Exercise: matching a minimum direct gap within a set of crystals that contain gallium

We are given 10 crystals that contain gallium and need one with a minimum direct gap of 0.93 eV, to within 0.08 eV. Candidates are calculated one by one using r2SCAN+D4 in VASP. Structural relaxation was not part of these runs: it had been done before with r2SCAN.

The candidates, with their known mean atomic mass, are:

```
candidate         mean atomic mass (u)
GaAs (wurtzite)                  72.32
Ga2O3 (C2/m)                     37.49
AlGa2As3 (Imm2)                  65.20
Ga4SbAsP2 (Amm2)                 67.19
Al3Ga2P5 (R3m)                   37.53
Ga3Sb2As (I-4m2)                 87.94
AlGa2P3 (C2)                     43.23
Al4GaB3P8 (Cm)                   28.62
AlGaInN3 (P2_1)                  42.26
Ga2In3As5 (C2)                   85.85
```

Earlier results for crystals that contain gallium show that those with a higher mean atomic mass mostly have a smaller minimum direct gap. This guides the choice of the next candidate.

To start, we take AlGa2P3, which gives 1.95 eV. Too high, then. Next is AlGa2As3, whose mean atomic mass of 65.20 u is higher, and it yields 1.45 eV. To bring the result down, the search picks a crystal with a higher mean atomic mass: GaAs (72.32 u). It gives 0.94 eV. This is the crystal we were looking for, so the search ends.